### Finding a crystal with the required minimum direct gap among crystals that contain magnesium

Task: among 10 crystals that contain magnesium, identify one whose minimum direct gap is 3.32 eV to within 0.08 eV. The minimum direct gap is obtained with SCAN calculations in VASP 6.6.1, one crystal at a time. Structural relaxation had been carried out beforehand with PBE.

Known values of mean atomic mass for the candidates:

```
candidate          mean atomic mass (u)
MgSiO3 (R3c)                       20.1
MgAlGaO4 (R3m)                     26.4
Mg4TeSe3 (R3m)                     57.7
MgZnO2 (R-3m)                      30.4
MgZn2O3 (Cm)                       33.8
MgZrO3 (I4/mcm)                    32.7
Mg4TeSe3 (P-43m)                   57.7
MgC2 (I4/mmm)                      16.1
Mg6ZnSnSe8 (C2/m)                  60.1
MgGeN2 (R-3m)                      31.2
```

In earlier results for crystals that contain magnesium, the mean atomic mass and minimum direct gap mostly move in opposite directions, a higher mean atomic mass going with a smaller minimum direct gap. This shapes the choice.

Candidate 1 is MgSiO3, with a minimum direct gap of 5.89 eV. Too high, so Mg4TeSe3 (R3m) is tried next, with its higher mean atomic mass of 57.7 u. Result: 2.07 eV. Too low, so MgZrO3 is tried next, with its lower mean atomic mass of 32.7 u. Result: 2.63 eV. Below target, so the next candidate has a lower mean atomic mass. This is MgZnO2, at 30.4 u, giving 3.35 eV. MgZnO2 meets the target with 3.35 eV, after four runs.